Searching films with (11-20) faces for a target electron affinity

We search 15 films with (11-20) faces for one with an electron affinity of 3.911 eV, within 0.100 eV, and calculate each candidate in turn with PBE in Quantum ESPRESSO. The following table gives the band gap of the candidates, taken from earlier calculations.

| candidate | crystal structure | film | band gap (eV) |
|---|---|---|---|
| Ga4InAs2P3(11-20) | R3m | 8.0 Å | 1.24 |
| GaCuO2(11-20) | P6_3/mmc | 7.6 Å | 0.58 |
| InAlN2(11-20) | P3m1 | 5.0 Å | 0.67 |
| Al5As4P(11-20) | R3m | 8.0 Å | 1.20 |
| LaCuNCl(11-20) | R3m | 8.0 Å | 1.71 |
| TiSi3C4(11-20) | P3m1 | 6.3 Å | 1.10 |
| Tl3ICl2(11-20) | P-6m2 | 9.2 Å | 2.60 |
| Zn5TeSe2S2(11-20) | R3m | 4.0 Å | 2.66 |
| ZnCd2Hg2Te5(11-20) | R3m | 9.3 Å | 1.01 |
| Mg2Zn2HgTe5(11-20) | R3m | 9.1 Å | 1.50 |
| LaBiS3(11-20) | P3m1 | 9.2 Å | 1.96 |
| In2SbAs(11-20) | P3m1 | 6.8 Å | 0.78 |
| Na2TaNbO6(11-20) | R-3 | 11.1 Å | 2.81 |
| La2SO2(11-20) | P-3m1 | 6.1 Å | 2.21 |
| GaInN2(11-20) | R3m | 5.1 Å | 0.56 |

For films with (11-20) faces, earlier results link a larger band gap to a smaller electron affinity in most cases, and we pick candidates accordingly.

We start with Na2TaNbO6(11-20), which gives 3.596 eV.

This is too low, so we move to a crystal with a smaller band gap: Tl3ICl2(11-20), with 2.60 eV. It gives 2.712 eV.

For Tl3ICl2(11-20), the value goes the wrong way, which shows that the band gap is not all that counts. We need a higher result, so we take Mg2Zn2HgTe5(11-20), with a smaller band gap of 1.50 eV. The calculation gives 3.905 eV.

This is the crystal we look for, and no further candidates are needed.